From 12 copper vacancies, a crystal is to be identified whose defect formation energy is 1.240 eV, within 0.050 eV. The defect formation energy is obtained one candidate at a time from PBEsol calculations in VASP. The maximum shift of a host atom of each candidate is known from earlier calculations and is listed below.

| candidate | crystal structure | defect | max. shift of a host atom (Å) |
|---|---|---|---|
| Na2TiCuS4 | P-6m2 | Cu vacancy, cell of 31 atoms | 0.18 |
| CuP2 | P2_1/c | Cu vacancy, cell of 23 atoms | 0.17 |
| Cu2AuI3 | P3m1 | Cu vacancy (site 2 of 4), cell of 35 atoms | 0.84 |
| NbCu3S4 | P-43m | Cu vacancy, cell of 31 atoms | 0.10 |
| TiNbAl5Cu | P4/mmm | Cu vacancy, cell of 31 atoms | 0.05 |
| Al4NiCuW2 | P4/mmm | Cu vacancy, cell of 31 atoms | 0.02 |
| LiIn2CuSe4 | I-4 | Cu vacancy, cell of 31 atoms | 0.15 |
| AlNiCu | I4mm | Cu vacancy, cell of 26 atoms | 0.66 |
| SrHfCu10 | P6/mmm | Cu vacancy (site 2 of 3), cell of 35 atoms | 0.23 |
| Cu6PtRh | P-6m2 | Cu vacancy (site 2 of 2), cell of 23 atoms | 0.09 |
| Ba2LaTlCu2O7 | Pmm2 | Cu vacancy, cell of 25 atoms | 0.19 |
| Ti2CuW2 | Cm | Cu vacancy, cell of 24 atoms | 0.09 |

Among copper vacancies, the defect formation energy has in earlier results mostly fallen as the maximum shift of a host atom rises, and the search is guided accordingly.

For the Cu vacancy in CuP2, the first candidate, the calculation gives 0.517 eV. Since the value is too low, a candidate with a smaller maximum shift of a host atom is chosen, namely the Cu vacancy in Al4NiCuW2 (0.02 Å). The calculation gives 1.572 eV. To lower the result, the search moves to a larger maximum shift of a host atom: the Cu vacancy in LiIn2CuSe4, with 0.15 Å, gives 0.932 eV. As the value falls short of the target, the next candidate should have a smaller maximum shift of a host atom. This is the Cu vacancy in TiNbAl5Cu, at 0.05 Å, which gives 1.304 eV. Since the value is too high, a candidate with a larger maximum shift of a host atom is chosen, namely the Cu vacancy in Cu6PtRh (0.09 Å). The calculation gives 1.429 eV. The rule of thumb fails for the Cu vacancy in Cu6PtRh, whose result moved away from the target. The maximum shift of a host atom is thus not decisive on its own, and further candidates are calculated. As the value exceeds the target, the next candidate should have a larger maximum shift of a host atom. This is the Cu vacancy in NbCu3S4, at 0.10 Å, which gives 1.238 eV. The result matches the target of 1.240 eV within the tolerance, so this crystal is the one looked for, found after six runs.